Share of Si replaced by Ge as a control on the band gap of SiO2 (P1)

For SiO2 (P1), the question is which share of Si replaced by Ge yields a band gap of 5.0 eV within 0.1 eV. Calculations with PBEsol+D3, carried out in SIESTA 5.4.2, provide the answer. Structural relaxation had been carried out beforehand with PBEsol, and these structures were used without change. No settings other than 0, 25, 50, 75 and 100 % were considered in the runs.

The search opens with a run at 0 %, which gives 6.1 eV.

A value that is too high at the very end of the range leaves only one direction open. The search accordingly moves to 25 %, where the result is 5.0 eV.

The value falls within the tolerance, and the search stops here, having used two runs.